## Exercise: choosing from films that contain tin by ionisation energy

Using PBE in VASP, we calculated the ionisation energy of one candidate at a time, looking among 13 films that contain tin for a value of 4.0 eV within 0.1 eV. Before the search, we gathered the mean nearest-neighbour distance of each candidate from earlier calculations:

```
candidate          crystal structure                   film  mean nearest-neighbour distance (Å)
Rb2SnF6(10-10)                 P-3m1                 10.7 Å                                 2.21
Sr2TiSnO6(100)                  I4/m                  5.7 Å                                 2.03
SnPb4Se5(11-20)                 R-3m                  6.6 Å                                 2.82
Mg2Sn2As3P(11-20)                  –  9 Å, P at the surface                                 2.55
SnPb4S5(11-20)                  R-3m                  6.3 Å                                 2.69
AgSnTeSe(11-20)                  R3m                  8.4 Å                                 2.69
ZrSnSe4(110)                    Imma                  5.4 Å                                 2.56
GeSnTeSe(11-20)                  R3m                  8.5 Å                                 2.72
GeSnO4(001)                   P2_1/c                  5.0 Å                                 1.84
CdSnSbP(11-20)                   R3m                  6.6 Å                                 2.59
PbSnS2(10-10)                   R-3m                  7.3 Å                                 2.69
SiSnC2(110)                    I-42d                 10.1 Å                                 1.94
Sn2TeS3(110)                    Imm2                  5.4 Å                                 2.56
```

The choice was guided by earlier results for films that contain tin: among them, a larger mean nearest-neighbour distance mostly came with a lower ionisation energy.

Starting with AgSnTeSe(11-20), we found an ionisation energy of 5.0 eV.

Being too high, the result led to the choice of SnPb4Se5(11-20), a crystal with a larger mean nearest-neighbour distance of 2.82 Å, which yielded 4.0 eV.

The value was close enough to 4.0 eV, and the search stopped with this crystal.